**Screening of single layers by work function**

Goal: find among 15 single layers one with a work function of 6.011 eV within 0.060 eV. Candidates are calculated one after another using r2SCAN in the unnamed plane-wave code.

For each candidate, the mean nearest-neighbour distance is already known from earlier calculations. The values are:

```
candidate,mean nearest-neighbour distance (Å)
ZrSnTe4,2.92
Ta2PdTe5,2.73
MoSnS4,2.45
TaSnS4,2.49
ZrHfSn2Se8,2.69
TaNbW2S8,2.42
HfTaSe4,2.62
ZrTaSe4,2.62
MnPTe3,2.50
PdBr2,2.64
NbSnS4,2.50
VSnS4,2.44
CuI2,2.55
Ta3NbS8,2.47
TaMoSe4,2.56
```

Among single layers, a larger mean nearest-neighbour distance mostly goes with a smaller work function. This is known from earlier results. The search uses it to pick candidates.

First: ZrSnTe4. Result: 5.490 eV. The result is below the target. Ta2PdTe5 has a smaller mean nearest-neighbour distance (2.73 Å) and is tried next. It gives 4.764 eV. Unexpected: Ta2PdTe5 ends up further from the target. The mean nearest-neighbour distance is not the whole story. The search continues. Since the result is too low, the search moves to a smaller mean nearest-neighbour distance. The candidate TaNbW2S8, whose mean nearest-neighbour distance is 2.42 Å, gives 6.044 eV. This is the crystal that was looked for. The search ends here.